The aim here is to find, among 9 crystals of space group R-3c, one with a maximum zone-centre phonon frequency without LO shift of 297.98 cm⁻¹ to within 40.00 cm⁻¹. Each candidate is calculated in turn using PET-OMat-S in UPET.

For reference, the following table lists the bulk modulus of each candidate, taken from earlier calculations.

| candidate | bulk modulus (GPa) |
|---|---|
| Ga2S3 | 82.65 |
| Al5Cu | 79.39 |
| Co3C | 213.29 |
| AlBO3 | 199.70 |
| In2S3 | 69.94 |
| CrAl5 | 95.46 |
| Ru2O3 | 218.27 |
| NbAl5 | 104.95 |
| GaBO3 | 177.26 |

Earlier results for crystals of space group R-3c show that those with a higher bulk modulus mostly have a higher maximum zone-centre phonon frequency without LO shift, which helps guide the choice here.

Starting with Co3C, the calculation gives 638.14 cm⁻¹. That is too high, so we turn to a crystal with a lower bulk modulus: AlBO3, whose bulk modulus is 199.70 GPa. It gives 1217.74 cm⁻¹. This moves away from the target despite the rule of thumb, a reminder that the bulk modulus is only a rough guide. We continue with AlBO3 set aside. With the result above the target, we try In2S3, whose bulk modulus of 69.94 GPa is lower. Its result is 316.78 cm⁻¹. So this crystal is the one sought, found in three runs.